In this exercise, the minimum direct gap of 10 crystals of three elements is calculated one at a time with r2SCAN+rVV10 in the unnamed plane-wave code until one comes within 0.1 eV of 1.5 eV. The crystal structures were relaxed beforehand with PBE, a different method from the one used for these values.

Known in advance is the mean atomic mass of each candidate, as listed here:

| candidate | structure | mean atomic mass (u) |
|---|---|---|
| Al3BSb4 | P-43m | 72.3 |
| MgBe3O4 | Amm2 | 14.4 |
| HgZnTe2 | R3m | 130.3 |
| Ga3InP4 | R3m | 56.0 |
| Pb5Se3S2 | C2/m | 133.7 |
| Be3HgO4 | Amm2 | 36.5 |
| SiSn3O8 | Pmmm | 42.7 |
| Be3CdO4 | Amm2 | 25.4 |
| MgCdTe2 | R3m | 98.0 |
| Ru4SiGe3 | R3 | 81.3 |

To pick the next candidate, we use a trend seen in earlier results for crystals of three elements: a higher mean atomic mass mostly comes with a smaller minimum direct gap.

First, Ru4SiGe3 is calculated, giving 0.3 eV. That is too low, so the next candidate should have a lower mean atomic mass: Ga3InP4, with 56.0 u. It gives 1.3 eV. Next, a linear estimate from the last two results gives a mean atomic mass of about 50.9 u, so SiSn3O8 (42.7 u) is calculated. It gives 1.5 eV. That is within the tolerance, so this crystal is the answer, found after three runs.